### Searching among films with (11-20) faces for a chosen ionisation energy

Here, 11 films with (11-20) faces are candidates for an ionisation energy of 2.84 eV, with a tolerance of 0.08 eV. Their ionisation energies are calculated singly with HSE06@PBE, run in GPAW 26.7.0, until one fits. The atomic positions and cell shapes come from a prior relaxation at the PBEsol level. The table below lists the candidates together with their band gap, as obtained in earlier calculations.

```
candidate,crystal structure,film,band gap (eV)
Y2SO2(11-20),P-3m1,5.6 Å,3.263
NaYSO(11-20),P3m1,6.4 Å,3.719
Zn2TeSe(11-20),P3m1,4.1 Å,3.613
Zn2HgTe3(11-20),P3m1,4.4 Å,2.660
MgO(11-20),P6_3/mmc,5.2 Å,4.545
BaSrNF(11-20),R3m,7.7 Å,1.501
Cs2BrCl(11-20),R-3m,5.0 Å,5.272
SiGe(11-20),P3m1,"7.8 Å, H-capped",1.832
AlB2N3(11-20),P3m1,8.2 Å,3.646
AlB3N4(11-20),P3m1,4.0 Å,3.013
Y2AlInN4(11-20),P3m1,3.6 Å,2.408
```

Among films with (11-20) faces, previous calculations indicate that a larger band gap usually goes with a higher ionisation energy. This trend informs which candidate to examine next. Calculated first, AlB2N3(11-20) has an ionisation energy of 6.22 eV. Too high, then. Moving to a smaller band gap leads to BaSrNF(11-20) (1.501 eV), for which the calculation returns 2.83 eV. At 2.83 eV, the value for BaSrNF(11-20) satisfies the requirement, after two runs in all.